Which of 12 point defects in crystals that contain aluminium has a substitution energy of 3.5 eV, within 0.1 eV? We calculate the substitution energy with r2SCAN in the unnamed code, one candidate at a time.

The following table collects the distance to the site's neighbours of each candidate from earlier calculations.

```
candidate	crystal structure	defect	mean distance to neighbours (Å)
AlNi	R-3m	Li-doped, cell of 32 atoms	2.632
AlGaAsN	Pmm2	C-doped, cell of 32 atoms	2.014
Al3InN4	P3m1	Si-doped, cell of 32 atoms	1.798
AlCuSiSe4	Ama2	Mg-doped, cell of 42 atoms	2.541
TaAl5Rh4	P4/mmm	Co-doped, cell of 40 atoms	2.586
ScAl	CsCl type	In-doped, cell of 32 atoms	2.968
AlIn3B2Sb6	C222	Sn-doped, cell of 24 atoms	2.324
ThAl2	cubic Laves	Ni-doped, cell of 24 atoms	2.727
BaAl2O4	P6_322	S-doped, cell of 42 atoms	2.238
MnAl2O4	spinel	Ag-doped, cell of 56 atoms	2.145
Al7Si	P4/mmm	Cd-doped, cell of 64 atoms	2.869
GaAlSb2	I-42d	Hg-doped, cell of 40 atoms	2.767
```

A useful pattern from earlier results: among point defects in crystals that contain aluminium, a larger distance to the site's neighbours mostly comes with a lower substitution energy. We will use this as a guide.

1. Starting with Cd-doped Al7Si, we get a substitution energy of 0.1 eV.
2. The result is below the target. Following the rule of thumb, we move to a smaller distance to the site's neighbours and choose Ag-doped MnAl2O4 (2.145 Å), which gives 4.7 eV.
3. A linear estimate from the last two results suggests a distance to the site's neighbours of about 2.334 Å. Among the crystals still left, Sn-doped AlIn3B2Sb6 is nearest, at 2.324 Å. Its result is 0.6 eV.
4. If the distance to the site's neighbours and the result were linked by a straight line, the target would sit at about 2.197 Å. We choose S-doped BaAl2O4, whose distance to the site's neighbours of 2.238 Å is closest, and get 3.5 eV.

This is within the tolerance of the target, so this crystal is the one we were looking for.